**Films with (010) faces that contain silicon: crystal with a given work function**

Task: among 16 films with (010) faces that contain silicon, find one with a work function of 4.74 eV (tolerance 0.04 eV). Method: PBEsol, in GPAW 26.7.0, one candidate per run.

For each candidate, the mean nearest-neighbour distance is already available from earlier calculations:

| candidate | crystal structure | film | mean nearest-neighbour distance (Å) |
|---|---|---|---|
| Ba6SiGe3Pb2(010) | – | 8 Å, Pb at the surface | 3.0021 |
| VW2Si6(010) | Immm | 3.9 Å | 2.4874 |
| ZrHfCo4Si4(010) | C2/m | 3.7 Å | 2.3098 |
| TaW2Si4Ge2(010) | Cm | 6.9 Å | 2.5625 |
| FeSiGe(010) | Ima2 | 11.4 Å | 2.3696 |
| CoNiSiGe(010) | Pmn2_1 | 10.5 Å | 2.2996 |
| TiTaSi4(010) | Amm2 | 3.5 Å | 2.4757 |
| WMoSi2Ge2(010) | – | 8 Å, Ge at the surface | 2.6013 |
| Ti5Si2Ge8(010) | – | 11 Å, Si at the surface | 2.5867 |
| NbWSi3Ge(010) | Amm2 | 4.6 Å | 2.5312 |
| Si2GeSnC2(010) | Cm | 5.1 Å | 1.9858 |
| TiNbSi2(010) | Cmmm | 6.7 Å | 2.5732 |
| Si3Ge3PbC(010) | Cm | 7.7 Å | 2.1581 |
| W2MoSi4Ge2(010) | C2/m | 9.1 Å | 2.5427 |
| Sc2Pt3Si2(010) | Pbam | 8.7 Å | 2.5287 |
| TiPtSi(010) | Pnma | 3.8 Å | 2.5009 |

In earlier results for films with (010) faces that contain silicon, the work function is mostly smaller where the mean nearest-neighbour distance is larger. This is used to select among the candidates. First, NbWSi3Ge(010). Result: 4.35 eV. Below the target, so the choice moves to a smaller mean nearest-neighbour distance. FeSiGe(010) (2.3696 Å) gives 4.87 eV. The last two results, joined by a straight line, place the target near a mean nearest-neighbour distance of 2.4100 Å. TiTaSi4(010), with 2.4757 Å, comes nearest and gives 4.71 eV. The target is 4.74 eV, and this crystal meets it. Total: three runs.